**Steering ScHfFe4 (F-43m) towards a target maximum atomic spin moment through the biaxial strain in the (110) plane**

Our target is a maximum atomic spin moment of 1.59 μB for ScHfFe4 (F-43m), within 0.01 μB, and the setting to vary is the biaxial strain in the (110) plane. Each run is a PBEsol calculation in VASP 6.6.1. Only certain settings are open to the calculations here, namely -3, -1.5, 0, +1.5 and +3 %.

A first calculation at 0 % comes out at 1.66 μB. Too high, then. Since one result says nothing about the direction of change, a further run follows at -3 %, producing 1.55 μB. On a straight line through the last two points, the target falls at about -1.9 %. The closest setting we can use is -1.5 %, and it yields 1.61 μB. The search ends without a match. The target of 1.59 μB lies between the results for -3 % and -1.5 %, which are neighbouring settings, but neither comes within the tolerance. The closer of the two is -1.5 %, at 1.61 μB, and a straight line between the two results would reach the target at about -2.0 %.